Question: at which thickness of a film with (0001) faces does the minimum direct gap of SiO2 (P3_221) reach 5.582 eV, within 0.010 eV? Calculations with HSE06@PBE in GPAW answer it. Structures: relaxed first with PBE, a separate method. Only the following settings are available: 5.5, 7.4, 9.2 and 11 Å.

The first run is at 7.4 Å. It gives 5.437 eV. This is too low. One run does not show the direction. A second run at 9.2 Å gives 5.538 eV. The last step went the right way but not far enough. The next run is at 11 Å, further on. It gives 5.585 eV. The target was 5.582 eV. This result is within the tolerance, so the search ends.